At what thickness of a film with (110) faces does the ionisation energy of InAs (zinc blende) come to 5.089 eV, within 0.010 eV? To answer this, we carried out PBE calculations with GPAW. Only the settings 4.4, 8.8, 13.1 and 17.5 Å are accessible in these calculations.

At 17.5 Å, the first calculation yields 4.818 eV. Because the first run was made at an extreme setting and its value came out too low, the search can move in one direction only. With 8.8 Å, the result is 4.895 eV. The last step went in the right direction but not far enough, so the next run goes further, to 4.4 Å. It gives 5.090 eV. This is within the tolerance of the target, and the search ends here.